To identify a crystal with an effective electron mass of 0.459 mₑ (tolerance 0.020 mₑ) among 11 crystals that contain phosphorus, candidates were calculated sequentially with PBEsol in GPAW 26.7.0.

Values of band gap for each candidate, from earlier calculations, are listed below.

| candidate | structure | band gap (eV) |
|---|---|---|
| CaZn2P2 | P-3m1 | 0.73 |
| Ca6P3Br2Cl | P31m | 1.89 |
| KInP2S7 | C2 | 2.05 |
| Be2GeSnP4 | I-4 | 0.78 |
| LuNiP | half-Heusler | 0.53 |
| Al3InAs2P2 | Pmm2 | 1.05 |
| LaPS4 | I-4 | 1.41 |
| Si2P2S | Cmc2_1 | 1.22 |
| Al4AsP3O16 | I-4 | 5.02 |
| Li4Zn4AsP3 | P-43m | 0.89 |
| LiZnPTeSe3 | P1 | 1.09 |

Among crystals that contain phosphorus, a larger band gap has mostly been found together with a larger effective electron mass in earlier results. This trend is used to select candidates.

The search starts with Al3InAs2P2, which gives 0.294 mₑ.

Too low. Moving to a larger band gap, the next run is Ca6P3Br2Cl (band gap 1.89 eV), with a result of 0.756 mₑ.

The linear estimate is a band gap of about 1.35 eV. Among the candidates not yet calculated, LaPS4 is closest with 1.41 eV. It gives 0.447 mₑ.

With this result the target of 0.459 mₑ is met. This is the crystal sought.